**CdS (wurtzite): adjusting the isotropic strain to obtain a set energy above the undeformed crystal**

The aim of this part was to find the isotropic strain at which the energy above the undeformed crystal of CdS (wurtzite) reached 33 meV/atom, within 2 meV/atom. To answer this, calculations were run with PBEsol in the unnamed code. Because runs were possible at +0.6, +1.2, +1.8, +2.4 and +3 % only, the search was restricted to this set of settings.

I started at +1.2 %, which gave 6 meV/atom. At this point the value was too low. From physics, the energy rises as the crystal is deformed further. Following this, +2.4 % was run next and gave 22 meV/atom. The change went the right way but fell short of the target, so I went further, to +3 %. It gave 34 meV/atom. Since this lay within the tolerance, no further runs were needed, and three runs had been made in total.